**Shear strain between [001] and [010] required for a target mean nearest-neighbour distance in Fe7Co4Ni3 (Pm)**

The question considered is which shear strain between [001] and [010] brings the mean nearest-neighbour distance of Fe7Co4Ni3 (Pm) to 2.451 Å, with a tolerance of 0.001 Å. It is answered by PBEsol calculations in the unnamed plane-wave code. Results exist for the settings 0, +0.75, +1.5 and +2.25 % only. Intermediate settings were not computed.

The first run, at 0 %, gives 2.461 Å.

A value that is too high at the outermost setting leaves only one direction open. This was the outcome of the first run, and the search continued with +1.5 %, which gave 2.450 Å.

With this result the target of 2.451 Å is met within the tolerance, and the search ends.

By interpolation between runs, the setting for exactly 2.451 Å is about +1.364 %.